Of 14 crystals of three elements, which reaches a volume per atom of 24.51 Å³, within 0.80 Å³? Calculations with MACE-MPA-0+D3(BJ) in MACE answer this, one candidate at a time. The candidates and their known mean atomic mass are as follows.

```
candidate	structure	mean atomic mass (u)
CsPbCl3	Pnma	89.29
MgSn7O8	I4mm	61.45
MgZn5S6	P3m1	45.30
Mo3Se2S4	Cm	63.78
NbPO5	Pnma	29.12
AlIn3N4	P6_3mc	53.43
MgSiSb2	Pna2_1	73.98
B2AsN	P-4m2	27.64
Ga2SeS	P3m1	62.62
LiPSe2	Cm	48.96
In4SeS3	P-6m2	79.30
ZrSi2O6	C222	27.04
Ga8Se7S	Cm	71.42
Al5In3O12	P1	33.57
```

For crystals of three elements, earlier results link a higher mean atomic mass to a larger volume per atom in most cases. The choice follows this rule.

1. The first candidate is Mo3Se2S4, with a volume per atom of 18.55 Å³.
2. The value lies below the target, so In4SeS3 is chosen for its higher mean atomic mass, 79.30 u. It yields 27.97 Å³.
3. Drawing a straight line through the two most recent results points to a mean atomic mass of roughly 73.60 u. Among the candidates left, MgSiSb2 lies closest, at 73.98 u, and its calculation returned 29.91 Å³.
4. Contrary to the rule of thumb, the result for MgSiSb2 moved away from the target, which shows that mean atomic mass is not all that counts. Since the result lies above the target, the next candidate should have a lower mean atomic mass. The crystal Ga8Se7S, with 71.42 u, gives 24.24 Å³.

This is within the tolerance, and the search stops at this crystal after four runs.